The aim is to find the strain along [100] under uniaxial stress at which SiGe7 (Cm) has a minimum direct gap of 0.42 eV, to within 0.02 eV. I use rSCAN in VASP 6.6.1. I can run calculations only at the following settings: 0, +0.75, +1.5 and +2.25 %.

The first run, at 0 %, gives 0.52 eV. My first run used the setting at one end of the range, and its result came out too high. That leaves only settings on one side, so I ran +1.5 % next, which gives 0.47 eV. The value moved the right way but stopped short, so I try +2.25 %, further along. It gives 0.39 eV. The search ends without a match. Results for +1.5 % and +2.25 %, adjacent settings, fall on either side of 0.42 eV, and both are outside the tolerance. +2.25 % comes closest at 0.39 eV. Interpolating linearly between them, I estimate the target setting at about +1.97 %.